Task: find the biaxial strain in the (0001) plane at which the strain normal to the plane of Ga3InTeSe3 (P3m1) reaches 0.9 %, within 0.1 %. Calculations use PBE+D3(BJ) in the unnamed code. Calculations are restricted to the settings -1.5, -0.75, +0.75 and +1.5 %.

The first run, at +1.5 %, gives -0.9 %.

The result so far is too low, and a crystal that is stretched in a plane usually gets thinner across it. On that basis the search continues with +0.75 %, which returns -0.4 %.

A straight line through the last two runs reaches the target at about -1.20 %. The nearest available setting, -1.5 %, gives 0.8 %.

That meets the target of 0.9 % within the set tolerance, so no further runs are needed.